### Finding the wanted minimum direct gap among crystals of three elements

Which of 12 crystals of three elements has a minimum direct gap of 4.007 eV, to within 0.100 eV? I answer it with sX-LDA in VASP 6.6.1, one candidate after another. I relaxed the crystal structures beforehand with r2SCAN, a different method from the one behind these values.

Each candidate's mean atomic mass, already known beforehand, is in the table below.

| candidate | structure | mean atomic mass (u) |
|---|---|---|
| GaAlP2 | I-42d | 40 |
| Ba2GeO4 | I4/mmm | 59 |
| SiGe6O8 | F-43m | 39 |
| Zn3CdS4 | Pmm2 | 55 |
| KNbO3 | P4mm | 36 |
| BeSnAs2 | I-42d | 69 |
| NbBiO4 | Cmc2_1 | 61 |
| Ba2AgSb | Heusler | 126 |
| CuInS2 | P-4m2 | 61 |
| LiNbO3 | P4mm | 30 |
| Zn5Se4S | R3m | 67 |
| Zn3CdSe4 | Pmm2 | 78 |

I let earlier results for crystals of three elements guide the choice. In those, the minimum direct gap is mostly smaller where the mean atomic mass is higher. My first calculation is for KNbO3 and gives 3.761 eV. Too low, so I move to a lower mean atomic mass. LiNbO3 has 30 u and comes out at 4.059 eV. LiNbO3 meets the target with 4.059 eV, after two runs.